For VCr2Te4 (C2/m), the biaxial strain in the (001) plane is sought at which the maximum atomic spin moment equals 2.69 μB within a tolerance of 0.01 μB. The calculations use PBEsol in GPAW 26.7.0. At settings other than -3, -2, -1 and 0 %, no runs could be done.

The calculation at -1 % serves as a starting point and gives 2.72 μB. This value is too high. Since a single run does not indicate in which direction to proceed, a second run is made at -2 %. It gives 2.69 μB. This lies within the tolerance, and the search ends after two runs.